Here we search 8 crystals with the spinel structure for a Debye temperature of 695 K. The tolerance is 8 K. We calculate one candidate after the other with SevenNet-0 in SevenNet 0.13.0. Each candidate comes with a known mean atomic mass, listed here:

| candidate | mean atomic mass (u) |
|---|---|
| Sc2CdO4 | 38.05 |
| ZnGa2O4 | 38.40 |
| Sc2ZnO4 | 31.33 |
| Ni2CuS4 | 44.17 |
| ZnIn2O4 | 51.29 |
| MgIn2O4 | 45.42 |
| La2CdS4 | 74.07 |
| ZnAl2O4 | 26.19 |

Earlier results for crystals with the spinel structure show that those with a higher mean atomic mass mostly have a lower Debye temperature. We use this to guide the choice.

First up is ZnGa2O4, with a Debye temperature of 495 K.

That is too low. So next we pick a crystal with a lower mean atomic mass: Sc2ZnO4, at 31.33 u. It gives 552 K.

The result is too low. We move to a lower mean atomic mass and take ZnAl2O4 (26.19 u). It gives 697 K.

This is the crystal we were looking for.